Calculations with r2SCAN in VASP were used to determine the biaxial strain in its plane at which Nb2PdSe3S3 (single layer) attains a mean nearest-neighbour distance of 2.4439 Å, within 0.0020 Å. Only the settings 0, +1.2, +2.4 and +4.8 % are accessible in the present set of runs.

At +2.4 %, the initial calculation yields 2.4613 Å.

At this stage the result was too high. It is known that stretching a crystal usually moves its atoms apart, so 0 % was chosen next, giving 2.4450 Å.

The result agrees with the target of 2.4439 Å within the tolerance, so the search stopped here.